### GaIn5Se6 (single layer): adjusting the biaxial strain in its plane to reach a set minimum direct gap

Problem: at which biaxial strain in its plane does the minimum direct gap of GaIn5Se6 (single layer) reach 2.124 eV, within 0.030 eV? We answer this with r2SCAN calculations in VASP 6.6.1. Calculations are available only at the following settings: -1.5, -0.75, 0, +0.75 and +1.5 %.

At 0 %, the first result is 1.988 eV. This is too low. With one point we cannot tell which way to go, so a second run is made at -1.5 %. It gives 2.269 eV. The linear estimate from the last two runs is about -0.73 %. Taking the nearest setting, -0.75 %, we find 2.129 eV. Here the result meets the target within the tolerance, and the search is complete after three runs.

Gathered in one place, the runs of this exercise are listed below in the sequence in which they were made.

\begin{tabular}{lr}
\hline
strain (\%) & minimum direct gap (eV) \\
\hline
0 & 1.988 \\
-1.5 & 2.269 \\
-0.75 & 2.129 \\
\hline
\end{tabular}